Find the strain along [001] under uniaxial stress for which the minimum direct gap of Al2In4SbP5 (Pm) is 0.39 eV, to within 0.01 eV. The minimum direct gap comes from PBEsol calculations in Quantum ESPRESSO. The available settings are -4.5, -3, -1.5 and 0 %. There are no runs at any other setting.

The first run is at 0 % and gives 0.26 eV.

Too low at an extreme setting means the search can only move one way. The next run uses -3 % and returns 0.39 eV. That is close enough to 0.39 eV, within the tolerance, so the search ends after two runs.